Which of the crystals of space group I4/mmm that contain bismuth has the wanted volume per atom

Problem: which of the 11 crystals of space group I4/mmm that contain bismuth has a volume per atom of 27.73 Å³, to within 0.30 Å³? The volume per atom is calculated with r2SCAN in the unnamed code, one candidate at a time.

For every candidate the mean atomic mass is known in advance:

```
candidate	mean atomic mass (u)
Ba3Bi2O6	84.2
Ni4Sn2BiSb	100.4
Ca4Bi2O	84.9
Gd2BiO2	111.1
Li3Bi	57.4
YBiSbBrO4	70.4
Li4MgBi3	84.9
La2BiO2	103.8
Bi2SO2	96.4
Y2BiO2	83.8
ZnBi2	161.1
```

Among crystals of space group I4/mmm that contain bismuth, a higher mean atomic mass has mostly gone with a larger volume per atom in earlier results, and we use this to choose.

1. We begin with YBiSbBrO4, which gives 16.81 Å³.
2. Below target, so the next candidate has a higher mean atomic mass. This is Gd2BiO2, at 111.1 u, giving 20.84 Å³.
3. The value is too low. Moving to a higher mean atomic mass, ZnBi2 (161.1 u) gives 27.85 Å³.

That matches the target within the tolerance, and the search is complete after three runs.